The aim is a lattice parameter b of 3.32 Å (tolerance 0.01 Å) for WAsI (Pm), to be reached by adjusting the share of I replaced by Br. All runs are carried out with VASP at the r2SCAN+D3(BJ) level. Calculations are available only at the settings 0, 25, 50, 75 and 100 %.

The initial run is carried out at 0 % and gives 3.43 Å.

At the outermost setting used in the first run, the value came out too high, which leaves only the settings on one side. Of these, 25 % is taken next and gives 3.40 Å.

A linear estimate from the last two results places the target near 92 %. The closest setting available is 100 %, which yields 3.28 Å.

A straight line through the last two runs reaches the target at about 75 %. The nearest available setting, 75 %, gives 3.32 Å.

Agreement with the target within the tolerance is reached, and the search is closed, four runs having been made.